We search 12 crystals that contain arsenic for an estimated Vickers hardness of 6.39 GPa, within 0.10 GPa, using PET-OMAD-S calculations in UPET 0.3.1, one candidate after another. For each candidate, the bulk modulus was obtained in earlier calculations. The values are collected here.

| candidate | bulk modulus (GPa) |
|---|---|
| Ga2AsP (P-4m2) | 71.4 |
| Al2AsP (P3m1) | 74.2 |
| Ga3AsPN (P3m1) | 88.5 |
| Al2GaSbAs2 (Cm) | 59.3 |
| In3As2P (I-4m2) | 55.9 |
| In2AsP (I-42d) | 59.4 |
| Ga3AsP2 (I-4m2) | 73.2 |
| In8AsP7 (Cm) | 56.2 |
| Al3As2P (I-4m2) | 72.0 |
| In5SbAsP3 (R3m) | 55.0 |
| In3AsP2 (Cmc2_1) | 60.5 |
| Al8Sb3As2P3 (Pm) | 64.6 |

In earlier results for crystals that contain arsenic, crystals with a higher bulk modulus mostly show a higher estimated Vickers hardness. That is the rule used here to select candidates.

First, In3As2P is calculated, giving 4.03 GPa. The result is too low, so the search moves to a higher bulk modulus. For Ga3AsP2, with 73.2 GPa, the value is 6.44 GPa. Here the search ends, since this is the crystal we wanted.